Among 13 crystals that contain iron, which one has a net spin moment per atom of 0.94 μB, within 0.05 μB? Calculations with SCAN in VASP check one candidate at a time. The crystal structures were relaxed beforehand with a different method, PBEsol. Earlier calculations give the density of states near the Fermi level of each candidate. The table lists them.

```
candidate  structure  DOS within 0.2 eV of the Fermi level (states/eV per atom)
Fe3CoAu2        P3m1                                                        0.9
FeNi            R-3m                                                        0.8
FePd3           Pmmm                                                        0.6
InFeO3      P6_3/mmc                                                        0.2
Fe2AsI           R3m                                                        0.5
Fe2CoRu       P4/mmm                                                        0.7
Fe2NiRu         P2/m                                                        0.9
La2AlFeO6      Fm-3m                                                        0.5
Fe3Pd4Pt        Pmmm                                                        0.6
LaFe2SbO6        R32                                                        0.3
Fe2CoPd5      P4/mmm                                                        0.4
Fe2Ni3Pt3       Pmm2                                                        0.5
LaFeAsO       P4/nmm                                                        0.7
```

Earlier results for crystals that contain iron show that a higher density of states near the Fermi level mostly goes with a larger net spin moment per atom. We use this to choose.

The calculation for Fe3CoAu2 comes first. It gives a net spin moment per atom of 1.78 μB. The result is above the target. We pick a crystal with a lower density of states near the Fermi level. This is FePd3, at 0.6 states/eV per atom. It gives 1.04 μB. Above the target. The next candidate, Fe2AsI, has a lower density of states near the Fermi level of 0.5 states/eV per atom. It gives 1.34 μB. This is further from the target, not closer. So the density of states near the Fermi level is not the only factor. We go on with the search after Fe2AsI. Since the value is too high, the next candidate should have a lower density of states near the Fermi level. We take LaFe2SbO6 (0.3 states/eV per atom) and find 0.89 μB. So this is the crystal we wanted. It meets 0.94 μB.